# Identifying a crystal with a specified formation energy among crystals that contain palladium

Among 9 crystals that contain palladium, a crystal is sought whose formation energy lies within 0.02 eV/atom of −0.35 eV/atom. The formation energy is obtained candidate by candidate from PBEsol calculations in Quantum ESPRESSO.

For each candidate, the volume per atom has been determined in earlier calculations. These values are as follows.

\begin{tabular}{lrr}
\hline
candidate & structure & volume per atom (Å³) \\
\hline
ZnCo3PdPt3 & P4mm & 13.1 \\
MnInAgPd & F-43m & 16.3 \\
Ni2PdSn & Heusler & 13.6 \\
Cs2Pd3Se4 & Fmmm & 28.1 \\
BaPd2GeP & P4mm & 19.6 \\
PdRuSi4 & R-3m & 15.3 \\
PdAs2 & Pa-3 & 18.0 \\
NiPd & P-3m1 & 12.8 \\
In2AgAu2Pd5 & Pm & 16.5 \\
\hline
\end{tabular}

Among crystals that contain palladium, earlier results indicate that a larger volume per atom mostly goes with a lower formation energy. The selection of candidates is guided accordingly.

1. The search started from NiPd, for which the calculated formation energy is 0.09 eV/atom.
2. As the value is too high, the search moved to a larger volume per atom, taking BaPd2GeP (19.6 Å³). The outcome was −0.74 eV/atom.
3. A straight line through the last two results places the target at a volume per atom of about 16.4 Å³. Of the remaining candidates, MnInAgPd comes nearest, at 16.3 Å³, and it gave −0.13 eV/atom.
4. The last two results, taken on a straight line, point to a volume per atom of approximately 17.5 Å³. This is best matched among the remaining crystals by PdAs2, with 18.0 Å³. The result was −0.34 eV/atom.

As this agrees with the target of −0.35 eV/atom, the crystal in question is the one sought, found after four runs.